At which biaxial strain in the (001) plane does the volume per atom of LaC2 (I4/mmm) reach 16.9 Å³, within 0.1 Å³? We answer this with PBEsol calculations in SIESTA. Keep in mind that runs exist for -1, 0, +1 and +2 % only.

The first run, at 0 %, gives 16.5 Å³.

We move to +1 %, since the value so far is too low and stretching a crystal usually gives it more volume. This run gives 16.8 Å³.

The result is within the tolerance, and the search is finished after two runs.